**Crystals of three elements: search by transverse speed of sound**

Which of the 10 crystals of three elements has a transverse speed of sound of 2.244 km/s, to within 0.070 km/s? Calculations with r2SCAN in the unnamed code answer this, taking one candidate at a time.

Values of mean atomic mass, already known for all candidates, are as follows.

```
candidate  structure  mean atomic mass (u)
GaInN2          P3m1                    53
SnPb2S3        P-3m1                   105
WMoC          Pmn2_1                    97
HfWN2          P-6m2                    98
BaHfZn2       P4/mmm                   112
TiTaGe2       P4/mmm                    94
NiPdSn2        P-3m1                   101
Mg2SnO4         Imma                    33
ZnCdSb4         F222                   111
Y2BiSb        P4/mmm                   127
```

Earlier results for crystals of three elements show that those with a higher mean atomic mass mostly have a lower transverse speed of sound. This guides the choice of the next candidate.

1. The first run, on TiTaGe2, yields 2.656 km/s.
2. Since the value lies above the target, ZnCdSb4 is chosen for its higher mean atomic mass of 111 u. It yields 1.756 km/s.
3. A linear estimate gives about 102 u for the mean atomic mass required. Among the candidates not yet calculated, NiPdSn2 is closest at 101 u. Its result is 2.188 km/s.

With this result the crystal matches the target of 2.244 km/s within the tolerance, and the search stops.